## Search over strain along [001] under uniaxial stress for a target mean nearest-neighbour distance in Ni3GeO4 (Cm)

Calculations with rev-vdW-DF2 in VASP were run to find the strain along [001] under uniaxial stress that brought the mean nearest-neighbour distance of Ni3GeO4 (Cm) to 1.997 Å within 0.001 Å. Only the settings -2, -1, 0 and +1 % were available for runs.

The first run, at -2 %, gave 1.981 Å.

The last result was too low. The next setting, 0 %, was chosen on the side indicated by the fact that stretching a crystal usually moves its atoms apart. It gave 1.993 Å.

By linear estimate from the two latest runs, the target lay near +0.7 %. The next run used +1 % and gave 1.997 Å.

The result met the target of 1.997 Å within the tolerance, so no further runs were made.